At which biaxial strain in the (001) plane does the volume per atom of CdO (rock salt) reach 12.792 Å³, within 0.020 Å³? This is determined by calculations with PBEsol in the unnamed plane-wave code. No settings other than -2, -1, 0, +1 and +2 % were considered in the calculations.

The value obtained in the first run, at 0 %, is 12.898 Å³. The next run used -2 %, which gave 12.665 Å³. This setting was chosen on the side indicated by physics, since stretching a crystal usually gives it more volume and the preceding value was too high. By a linear estimate from the last two runs, the target lies at about -0.9 %. The run is made at the nearest available setting, -1 %, and gives 12.780 Å³. The target 12.792 Å³ is thereby reached within the tolerance, and no further runs were made.

All runs described above are listed in the table below, in the order in which they were carried out.

| strain (%) | volume per atom (Å³) |
|---|---|
| 0 | 12.898 |
| -2 | 12.665 |
| -1 | 12.780 |